The target is a change in volume per atom of −6.6 % for TaVO5 (Pm), with a tolerance of 0.3 %, and the setting to be varied is the pressure. The calculations are done with PBE in SIESTA 5.4.2. The calculations are possible at the settings 1.5, 3, 4.5 and 6 GPa and at no others.

As a starting point, a run at 3 GPa yields −3.6 %. The value lies above the target. Since one run alone does not indicate the direction to take, a second calculation is done at 1.5 GPa, which gives −1.7 %.

Drawing a straight line through the last two runs places the target near 5.4 GPa. The closest setting that can be used is 6 GPa, and there the result is −6.8 %. This result lies close enough to the target, so no further runs are needed.